## Selection among crystals that contain oxygen by band gap

From a set of 9 crystals that contain oxygen, a crystal with a band gap of 1.904 eV is sought, with a tolerance of 0.100 eV. The band gap is computed for one candidate at a time using LDA in PySCF. The atomic positions and cell parameters were fixed at the result of a preceding relaxation with r2SCAN. The table below gives the known mean atomic mass of every candidate.

| candidate | mean atomic mass (u) |
|---|---|
| Ba2TiPbO6 (Amm2) | 63 |
| HfSn3O8 (Cmmm) | 55 |
| Sc2AsPO8 (I-4m2) | 27 |
| CaTiO3 (cubic perovskite) | 27 |
| SrSnO3 (cubic perovskite) | 51 |
| Hf4O (Pm-3m) | 146 |
| Ca2ZnO3 (P-3m1) | 32 |
| Sr2HfFeO6 (Fm-3m) | 51 |
| BaO (rock salt) | 77 |

Among crystals that contain oxygen, a higher mean atomic mass has mostly been found together with a smaller band gap in earlier results, and the search is directed accordingly. Starting with Sc2AsPO8, the result obtained is 4.059 eV. As the result is too high, a candidate with a higher mean atomic mass is taken next. For BaO (77 u), the calculation gives 1.903 eV. This is the crystal that was sought, and the search concludes here.